Using r2SCAN in the unnamed code, we look for the strain along [110] under uniaxial stress that brings the volume per atom of CaO (rock salt) to 13.653 Å³, within 0.010 Å³. We restrict the search to -1.6, -0.8, 0, +0.8 and +1.6 %, since these are the only settings at which a run is possible.

We begin at 0 %, which gives 13.779 Å³.

The last value is too high, and stretching a crystal usually gives it more volume. So we step to -1.6 %, where the calculation returns 13.655 Å³. We are now within the tolerance, so no further run is needed. The search takes two runs in total.